# Density of CuScO2 (R-3m) as a function of biaxial strain in the (0001) plane

Target: a density of 4.28 g/cm³ for CuScO2 (R-3m), within 0.01 g/cm³. Setting: biaxial strain in the (0001) plane. Method: CHGNet 0.3.0 in the chgnet package. Runs can be done only at 0, +1.5, +3 and +4.5 %, and at no other settings.

We start at 0 %, which gives 4.47 g/cm³.
The current value is too high. It is known that stretching a crystal usually lowers its density, so +3 % is the sensible next setting. It gives 4.28 g/cm³.
This is close enough to 4.28 g/cm³, and the search ends.